The task is to find the thickness of a film with (100) faces that brings the maximum atomic spin moment of Fe2As (P4/nmm) to 2.38 μB, within 0.01 μB. Each run uses PBE in GPAW. Only the settings 3.7, 5.5, 7.3 and 9.2 Å are available for this search.

The search begins at 7.3 Å, which yields 2.59 μB. This is above the target. One run does not show which way to move, so a second run follows at 9.2 Å. It gives 2.60 μB. The step went the wrong way, so the run at 5.5 Å, on the other side, follows and gives 2.54 μB. Continuing the same way, the search tries 3.7 Å, which yields 2.38 μB. This lies within the tolerance, so the search stops here.

All runs appear below in the sequence in which they were carried out.

```
thickness (Å)  max. spin moment of an atom (μB)
7.3                                        2.59
9.2                                        2.60
5.5                                        2.54
3.7                                        2.38
```